**Tuning the minimum direct gap of CdSnO2 (P4mm) by pressure**

At which pressure does the minimum direct gap of CdSnO2 (P4mm) come to 1.03 eV, within 0.01 eV? I settle this with rev-vdW-DF2 calculations in VASP 6.6.1. The protocol allows runs at 0, 1.5, 3 and 4.5 GPa and at no other settings.

The first run, at 0 GPa, gives 1.14 eV. 3 GPa is my second choice: the first run sat at one end of the available settings and returned a value that was too high, so the remaining options all lie on one side. The run with 3 GPa gives 1.05 eV. The value moved toward the target without reaching it, so I continue to 4.5 GPa. It gives 1.03 eV. With this the target is met, and I close the search after three runs.